Which of 8 sheets that contain tellurium has an ionisation energy of 4.89 eV, to within 0.02 eV? The ionisation energy is obtained candidate by candidate from PBEsol+D3(BJ) calculations in SIESTA 5.4.2. The crystal structures were relaxed beforehand with PBE+D3(BJ).

Earlier calculations give the band gap of each candidate, as listed in the following table.

```
candidate	form	band gap (eV)
BiSbTe3	parallel, Te over Te	0.6
Sb2Te2Se	2 layers	0.4
Bi2Te2S	single layer	1.0
BiSb5Te9	single layer	0.8
BiSbTe2Se	single layer	0.9
In8Te2Se5S	single layer	1.6
BiSb3Te4Se2	2 layers	0.4
BiSbTeSe2	3 layers	0.5
```

For sheets that contain tellurium, previous results show a higher ionisation energy in most cases where the band gap is larger. This relation directs the search. BiSb5Te9 is taken first and gives 5.04 eV. This is too high, so a crystal with a smaller band gap is taken next: BiSbTe3, whose band gap is 0.6 eV. It gives 4.88 eV. With its result inside the tolerance, this crystal is the one sought, and no further candidates are examined.